Screening crystals of space group P3m1 that contain ruthenium for a chosen elastic constant C11

The aim was to find, among 11 crystals of space group P3m1 that contain ruthenium, one whose elastic constant C11 is 273 GPa to within 10 GPa. I used MACE-MPA-0 in MACE 0.3.16 and calculated one candidate at a time. Earlier calculations give the formation energy of all candidates, as listed below.

| candidate | formation energy (eV/atom) |
|---|---|
| AlRhRu | -0.33 |
| Al3NiCuRu | -0.54 |
| Ni2Ru5Si2Ge2 | -0.23 |
| CoNiRu2 | 0.12 |
| NiIr2Ru | 0.06 |
| Co5Ru3 | 0.12 |
| Co3Ru2Mo | 0.16 |
| CoIrRu | 0.10 |
| NiRh2Ru | 0.07 |
| CoRhRu | 0.13 |
| CoNiRuSi6 | -0.39 |

Among crystals of space group P3m1 that contain ruthenium, earlier results show that those with a higher formation energy mostly have a higher elastic constant C11. I used this to guide the choice.

The first candidate is AlRhRu, and its elastic constant C11 comes out as 379 GPa. Since the result is too high, the next candidate has a lower formation energy. I chose Al3NiCuRu (-0.54 eV/atom), which gives 279 GPa. I therefore take this crystal as the answer to the search, after two runs in total.